A crystal of the required bulk modulus among crystals with the rock-salt structure

The target was a bulk modulus of 105.96 GPa, with a tolerance of 10.00 GPa, and the candidates were 14 crystals with the rock-salt structure. Each run used MACE-MPA-0 in MACE and covered a single candidate. From earlier calculations, the mean nearest-neighbour distance was available for all candidates, as shown here.

| candidate | mean nearest-neighbour distance (Å) |
|---|---|
| RbH | 2.9955 |
| CrC | 2.0087 |
| NaH | 2.4307 |
| TiC | 2.1662 |
| TiB | 2.2493 |
| GdS | 2.8100 |
| YN | 2.4577 |
| CeO | 2.4926 |
| ScP | 2.6564 |
| CsH | 3.1733 |
| KH | 2.8268 |
| YAs | 2.9219 |
| AlN | 2.0232 |
| ZnTe | 2.8803 |

Earlier data on crystals with the rock-salt structure showed a larger mean nearest-neighbour distance mostly paired with a lower bulk modulus. The next candidate was chosen with this in mind.

The first candidate was ZnTe, whose bulk modulus came out as 47.26 GPa.

The value lay below the target, so the search moved to a smaller mean nearest-neighbour distance. For ScP, with 2.6564 Å, the calculation gave 101.61 GPa.

The value was close enough to 105.96 GPa, and the search stopped with this crystal.